The density of crystals that contain niobium: a screening

Among 12 crystals that contain niobium, we look for one that reaches a density of 4.48 g/cm³, within 0.20 g/cm³, calculating each candidate with PET-OMat-S in UPET.

The following table shows the mean atomic mass, known in advance for every candidate.

```
candidate  structure  mean atomic mass (u)
NbAlAgRu       I-4m2                    82
NbVO5             Cc                    32
TaNb2C3         Immm                    67
NbSi2         P6/mmm                    50
Ta2NbCN2          Cm                    82
BaCaNb2O6     P4/mmm                    46
Nb4CN         P2_1/m                    66
Li2NbVO6          R3                    25
NbWAs2P2          Cm                    81
TiNb3C2           Cm                    58
Nb5WMo4       P4/mmm                   103
NbCu            R-3m                    78
```

Earlier results for crystals that contain niobium guide the search. In these crystals, the density is mostly higher when the mean atomic mass is higher.

We begin with NbWAs2P2 and obtain 8.01 g/cm³.

The result lies above the target. We therefore turn to BaCaNb2O6, whose mean atomic mass of 46 u is lower, and obtain 5.53 g/cm³.

A linear estimate gives a mean atomic mass of about 31 u. NbVO5 comes nearest among the remaining candidates, with 32 u, and its result is 4.49 g/cm³.

So the search ends here, with the crystal it looks for.